There are 14 crystals that contain oxygen to choose from. We want one whose electronic permittivity is 2.38, to within 0.20. The electronic permittivity is calculated for each candidate in turn, with Quantum ESPRESSO at the PBEsol level. We already have band gaps for all candidates from earlier calculations. They are listed below.

```
candidate	structure	band gap (eV)
La2SeO2	P-3m1	2.355
BaSr2Ti3O9	P4/mmm	1.819
ZrHf3O8	P-42m	4.448
Sr2TiSnO6	I4/m	3.071
NaHO	P2_1/m	2.967
SiGeO4	P2_12_12	3.345
SrZrO3	cubic perovskite	3.312
K3NaS2O8	P-3m1	5.548
ZrGeO4	I-4m2	3.078
KTlO	C2/m	1.096
Zr2HfTiO8	C222	3.062
SiGe3O8	Immm	2.280
Li3VO4	Pmn2_1	4.023
PbTiO3	cubic perovskite	1.598
```

Among crystals that contain oxygen, a larger band gap mostly goes with a lower electronic permittivity. This comes from earlier results. It helps us pick the next candidate.

Candidate 1 is Zr2HfTiO8. It gives 4.83. Too high. We move to a larger band gap and try ZrHf3O8 (4.448 eV). The result is 5.17. With ZrHf3O8, the value moved away from the target. This shows that the band gap is only a rough guide. Since the value is too high, we look for a larger band gap. K3NaS2O8 has 5.548 eV. It gives 2.38. The result is close enough to the target. So this crystal is the one we wanted.